Calculations with PET-OMat-S, performed in UPET 0.3.1, are used to locate the biaxial strain in the (001) plane at which Ba2HfTiO6 (Fm-3m) has a mean nearest-neighbour distance of 2.213 Å, within 0.001 Å. Within this study, a crystal can be computed at 0, +0.8, +1.6 and +2.4 % only.

A first calculation at 0 % yields 2.201 Å. It is well established that stretching a crystal usually moves its atoms apart. As the current result was too low, the setting +0.8 % was the sensible next choice, and it returned 2.204 Å.

That moved in the right direction, though not sufficiently. Continuing to +1.6 % yields 2.208 Å. A linear estimate from the two most recent results points to roughly +2.60 %. The closest setting that can be used is +2.4 %, and it yields 2.212 Å. This meets the target within the tolerance, and four runs were needed in all.